### Finding the strain along [0001] under uniaxial stress at which Mo2As2O (R-3m) reaches a given volume per atom

Using PBEsol in CP2K 2026.2, we search for the strain along [0001] under uniaxial stress at which the volume per atom of Mo2As2O (R-3m) lies within 0.040 Å³ of 19.870 Å³. The setting cannot be varied freely here, because results can be obtained at -1.5, 0, +1.5 and +3 % and at no other values.

We begin at -1.5 % and obtain 19.605 Å³.

At this stage the value is too low. It is known that stretching a crystal usually gives it more volume, and so the setting +1.5 % should bring the value closer to the target. The run gives 20.167 Å³.

The straight line through the two latest runs meets the target at about -0.1 %. Taking the nearest available setting, 0 %, we find 19.887 Å³.

The result lies within the tolerance, and the search for 19.870 Å³ is complete after three runs.